The task is to find the biaxial strain in the (100) plane at which HfRh3Ir3As4 (Amm2) has a volume per atom of 16.056 Å³, to within 0.020 Å³. Each run uses rev-vdW-DF2 in CP2K 2026.2. Runs can only be done at -2, -1, 0, +1 and +2 %. Nothing in between is available.

A first run at 0 % gives a value of 15.880 Å³. The value so far is too low. Since stretching a crystal usually gives it more volume, the next run moves to +1 %, which gives 15.984 Å³. Joining the last two results by a straight line gives about +1.7 % for the target. At +2 %, the nearest setting, the result is 16.067 Å³. That is close enough to the target of 16.056 Å³, so the search stops here after three runs.